Calculations (r2SCAN, VASP 6.6.1) are used to find at which biaxial strain in the (001) plane the volume per atom of Al2CdSe4 (I-4) equals 26.195 Å³, to within 0.020 Å³. No settings other than -0.8, 0, +0.8 and +1.6 % can be run.

Starting at 0 %, a value of 26.044 Å³ is found. Because stretching a crystal usually gives it more volume, and the value obtained so far is too low, the search was moved to +0.8 %. This run gave 26.208 Å³. This meets the target of 26.195 Å³ within the tolerance. No further runs were made. For exactly 26.195 Å³, interpolation between runs gives about +0.737 %.